Out of 12 crystals that contain oxygen, which one has a minimum direct gap of 4.7 eV within 0.2 eV? Candidates are calculated one at a time with revPBE+D3(BJ) in Quantum ESPRESSO to answer this. Before these calculations, all structures had been relaxed with PBE. The mean atomic mass, known beforehand for all candidates, is given in the table below.

| candidate | mean atomic mass (u) |
|---|---|
| GaSbO4 (P3_121) | 43 |
| Lu2O3 (R-3c) | 80 |
| MgSiO3 (R-3) | 20 |
| MgZnO2 (P-6m2) | 30 |
| GaPO4 (P3_121) | 27 |
| AlGa3Cu4O8 (P-3m1) | 39 |
| Al2O3 (R-3c) | 20 |
| Ga2O3 (R-3c) | 37 |
| In2O3 (R-3c) | 56 |
| SiO2 (I-42d) | 20 |
| AlInCdO4 (R3m) | 45 |
| CaIn2Si2O8 (P-3c1) | 35 |

Among crystals that contain oxygen, earlier results indicate that a higher mean atomic mass usually goes with a smaller minimum direct gap. That trend is used to guide the search. The first candidate is MgSiO3, and its minimum direct gap comes out at 6.1 eV. That is too high, so the next candidate should have a mean atomic mass that is higher: MgZnO2, with 30 u. It gives 2.1 eV. Following a linear estimate based on the last two results, a mean atomic mass near 24 u should hit the target. Among the candidates left, GaPO4 (27 u) is nearest and gives 4.7 eV. This is the crystal we were looking for, so the search stops here.